# Finding the biaxial strain in the (100) plane that gives Na2Si2O5 (P4/mmm) a target strain normal to the plane

The goal is the biaxial strain in the (100) plane that brings the strain normal to the plane of Na2Si2O5 (P4/mmm) to −2.8 %, within 0.2 %. We calculate with PBE in the unnamed code. A run is possible at -1, -0.5, +0.5 and +1 %, and at no setting in between or beyond.

We start at +0.5 % and obtain −1.4 %. The value so far is too high. Since a crystal that is stretched in a plane usually gets thinner across it, the search moves to +1 %, which gives −2.8 %. With this result inside the tolerance, the search is complete.